# A search among crystals that contain carbon for a prescribed density

Which of 9 crystals that contain carbon has a density of 10.358 g/cm³, within 0.300 g/cm³? The candidates are calculated one by one with PBEsol in GPAW. Prior to the search, the mean atomic mass of each candidate is known. These values are given below.

```
candidate  structure  mean atomic mass (u)
TaMoSnC         Pmm2                101.91
Ca3CS          Pm-3m                 32.86
TiRuCN        P6_3mc                 43.74
W3SiC4         P-43m                 78.46
Ge5C7           Pmm2                 37.27
Ta3W3C5           Cm                104.95
TiCrCN           R3m                 31.47
Zr2Si3C5        P3m1                 32.68
TaSi5C6         P3m1                 32.79
```

For crystals that contain carbon, earlier results indicate that the density is mostly higher where the mean atomic mass is higher. The choice of the next candidate follows this.

The search begins with Ge5C7, which gives 5.650 g/cm³. This is too low, so a crystal with a higher mean atomic mass is taken next: W3SiC4, whose mean atomic mass is 78.46 u. It gives 10.751 g/cm³. With the value too high, TiRuCN is chosen next for its lower mean atomic mass of 43.74 u. Its result is 7.201 g/cm³. The search ends here without a match. Taken together with the guiding rule, the results so far place the mean atomic mass of the wanted crystal between 43.74 u and 78.46 u, yet none of the untried candidates falls in this interval. The closest result, obtained after three runs, was that of W3SiC4, at 10.751 g/cm³.